Tuning the density of BP (zinc blende) by share of B replaced by Al

This search concerned the share of B replaced by Al needed for BP (zinc blende) to reach a density of 2.30 g/cm³, within 0.03 g/cm³. The density was calculated with PBE, using VASP. The calculations were restricted to the settings 0, 25, 50, 75 and 100 %, and no other values were accessible.

The first run, at 75 %, gave 2.44 g/cm³. Too high a value had been obtained, and with only one run the direction was unclear. At 25 %, the second run gave 2.73 g/cm³. Drawing a straight line through the last two results placed the target near 99 %. The closest setting available was 100 %, and it gave 2.31 g/cm³. Since this fell within the tolerance, the search stopped after three runs.